### Adjusting strain along [11-20] under uniaxial stress to reach a chosen uniaxial stress in Ga4TeSe3 (P3m1)

Task: set the strain along [11-20] under uniaxial stress so that the uniaxial stress of Ga4TeSe3 (P3m1) is -1.957 GPa, within 0.200 GPa. Method: vdW-DF-cx. Program: SIESTA 5.4.2. The choice of setting is limited to -2.4, -1.2, +1.2 and +2.4 %.

Start at +1.2 %. The run gives 0.804 GPa. The value so far is too high. Since more stretching needs more tensile stress, the next setting is -2.4 %. It gives -2.030 GPa. This is close enough. The search stops. Exactly -1.957 GPa lies at about -2.31 %, interpolated between the runs.